## SiC (wurtzite): adjusting biaxial strain in the (0001) plane to reach a required band gap

We seek the biaxial strain in the (0001) plane for which the calculated band gap of SiC (wurtzite) equals 2.441 eV within 0.010 eV. All runs use PBE in Quantum ESPRESSO 7.5. The setting can take only the values -0.75, 0, +0.75 and +1.5 %, and each run uses one of these.

A first calculation at 0 % gives 2.310 eV.

The value is below the target. Since a single point gives no direction, a second run follows at +1.5 %. It gives 2.440 eV.

This meets the target of 2.441 eV within the tolerance. The search is complete.